**Matching a required band gap within a set of crystals that contain gallium**

Which of 11 crystals that contain gallium has a band gap of 4.0 eV, within 0.1 eV? Candidates were calculated one at a time using HSE06 in the unnamed code. The structures were not relaxed in these runs. They had been relaxed earlier with r2SCAN.

The table below gives the known mean atomic mass for every candidate.

```
candidate     structure  mean atomic mass (u)
GaAlN2              R3m                    31
LiGaSe2           I-42d                    59
Sc2GaIn2N5         C2/m                    46
AlGaSbAs           P3m1                    73
Sc3GaInN5           R3m                    39
HfZn3AlGa2           P1                    77
GaInS3         P6_3/mmc                    56
Sc2AlGa          P4/mmm                    47
Ga2Cu3Ag           P3m1                    73
GaN         zinc blende                    42
Al2Ga2InN5         Imm2                    38
```

Previous results for crystals that contain gallium had shown that a higher mean atomic mass was mostly accompanied by a smaller band gap, and the next pick was based on this.

The search started with GaN, which gave 3.0 eV.

To bring the value up, a lower mean atomic mass was needed. Al2Ga2InN5, at 38 u, was calculated and returned 2.7 eV.

For Al2Ga2InN5, the value went the wrong way despite the mean atomic mass. Other factors evidently played a part, and the search went on. Since the value fell short of the target, GaAlN2 was chosen for its lower mean atomic mass of 31 u. The result was 4.0 eV.

The result met the target of 4.0 eV within the tolerance, so this was the crystal being sought.